The question is which of 8 crystals that contain gallium reaches a minimum direct gap of 1.596 eV, to within 0.060 eV. Each candidate is calculated separately with r2SCAN+rVV10, using VASP 6.6.1.

We already know the mean atomic mass of each candidate. These values are listed here.

| candidate | structure | mean atomic mass (u) |
|---|---|---|
| GaInSe3 | R3m | 84.3 |
| GaAlP2 | R3m | 39.7 |
| LuGaO3 | P6_3/mmc | 58.5 |
| GaAlSb2 | P3m1 | 85.1 |
| Al2GaSb3 | Imm2 | 81.5 |
| GaN | P-6m2 | 41.9 |
| Y3Sc2Ga3N8 | Cm | 42.4 |
| GaBN2 | Aem2 | 27.1 |

The choice is guided by earlier results for crystals that contain gallium. In these, the crystals with a higher mean atomic mass mostly have a smaller minimum direct gap.

1. First, GaAlSb2 is calculated. The result is a minimum direct gap of 0.511 eV.
2. The value is short of the target, so a crystal with a lower mean atomic mass comes next. For LuGaO3, with 58.5 u, the result is 1.521 eV.
3. To raise the result, we choose a lower mean atomic mass. The candidate Y3Sc2Ga3N8 (42.4 u) gives 1.820 eV.

The search ends here without a match. From the results so far and the rule that guided the search, the wanted crystal should have a mean atomic mass between 42.4 u and 58.5 u. None of the untried candidates falls in that range. The closest result was that of LuGaO3, at 1.521 eV.